Among 9 crystals of three elements, we are looking for one whose minimum direct gap is 4.01 eV, to within 0.20 eV. Each candidate is calculated in turn with GLLB-SC in GPAW 26.7.0. The structures used here come from an earlier relaxation with PBE.

Here is the mean atomic mass of each candidate, known before the search begins.

```
candidate  structure  mean atomic mass (u)
Ge3Sn3N8         P-6                 49.01
CaAlF5          C2/c                 23.15
GaInSe2         I222                 85.62
Ge5SnN8         R-3m                 42.42
LiNbO3           R-3                 29.57
HfSi2N4           Cc                 41.53
LiNbO3          C2/m                 29.57
Mg3Cd5Te8       Amm2                103.49
PbTiO3          Amm2                 60.61
```

We can use what earlier results tell us about crystals of three elements. In these, the ones with a higher mean atomic mass mostly have a smaller minimum direct gap, and this steers the search.

We begin with LiNbO3 (R-3), which gives 6.51 eV.

The result is above the target. We therefore move to a higher mean atomic mass and try Ge3Sn3N8 (49.01 u), which gives 1.69 eV.

A straight line through the last two results puts the target at a mean atomic mass of about 39.65 u. Of the candidates left, HfSi2N4 comes nearest (41.53 u), and it gives 3.92 eV.

With that, this crystal meets the target of 4.01 eV, and no further candidates need checking.